This entry records a search among 11 crystals that contain strontium for a Young's modulus of 206.39 GPa, within 8.00 GPa. I run PBEsol in the unnamed code for one candidate at a time. From earlier calculations I already have the mean nearest-neighbour distance for every candidate, listed below.

| candidate | structure | mean nearest-neighbour distance (Å) |
|---|---|---|
| Sr2VReS6 | Fm-3m | 2.511 |
| Sr2Cu2SeSF2 | P4mm | 2.422 |
| BaSrCa2Sb2O | I4mm | 2.776 |
| SrCaCd4As4 | C2/m | 2.765 |
| BaSrMn2O6 | Fm-3m | 2.076 |
| SrCa | Pmma | 3.975 |
| SrCd2F6 | P-3m1 | 2.327 |
| BaSrHfTiO6 | Pmmm | 2.153 |
| BaSrPCl | P4/mmm | 3.115 |
| SrHf2PbO6 | Imm2 | 2.167 |
| BaSrCd4P4 | C2/m | 2.722 |

The choice is guided by earlier results for crystals that contain strontium, where a larger mean nearest-neighbour distance has mostly come with a lower Young's modulus.

1. For Sr2VReS6, the first candidate, I get 78.92 GPa.
2. The value falls short, so the next candidate is BaSrMn2O6, with the smaller mean nearest-neighbour distance of 2.076 Å. I get 285.88 GPa.
3. Drawing a straight line through the two most recent results, the target corresponds to a mean nearest-neighbour distance of roughly 2.243 Å. Of the candidates left, SrHf2PbO6 (2.167 Å) is nearest, and its result is 208.02 GPa.

This is the crystal I was looking for.